The search concerned 12 crystals that contain molybdenum. A formation energy of -0.701 eV/atom, with a tolerance of 0.030 eV/atom, was to be found, and the candidates were calculated one at a time at the r2SCAN+D3(BJ) level with VASP 6.6.1.

The mean nearest-neighbour distance of each candidate is known from earlier calculations and is listed below.

| candidate | mean nearest-neighbour distance (Å) |
|---|---|
| Mo4Se5S3 (Cm) | 2.452 |
| HfW2MoSe8 (P1) | 2.544 |
| WMoS4 (Pmmn) | 2.400 |
| MoSn3S8 (P-6m2) | 2.551 |
| ReMo3S8 (P-6m2) | 2.398 |
| TaMoS4 (P-3m1) | 2.434 |
| TaNbMo2S8 (Pm) | 2.420 |
| MoS2 (P6_3/mmc) | 2.400 |
| Ti2WMoS8 (Pm) | 2.411 |
| ReMo3Se3S5 (P3m1) | 2.439 |
| WMoSe4 (P-3m1) | 2.528 |
| VMo3Te8 (Pm) | 2.711 |

Since, for crystals that contain molybdenum, a larger mean nearest-neighbour distance has mostly been accompanied by a higher formation energy in earlier results, candidates are chosen with this in view. For ReMo3Se3S5, calculated first, the result was -0.771 eV/atom. Since the last result was too low, a candidate with a larger mean nearest-neighbour distance was taken. For Mo4Se5S3 (2.452 Å), -0.863 eV/atom was obtained. Contrary to the rule of thumb, the result for Mo4Se5S3 departed from the target. The mean nearest-neighbour distance alone is thus insufficient as a guide, and the search was continued. Since the last result was too low, a candidate with a larger mean nearest-neighbour distance was taken. For WMoSe4 (2.528 Å), -0.683 eV/atom was obtained. This crystal is therefore the one that was sought, and the search is ended.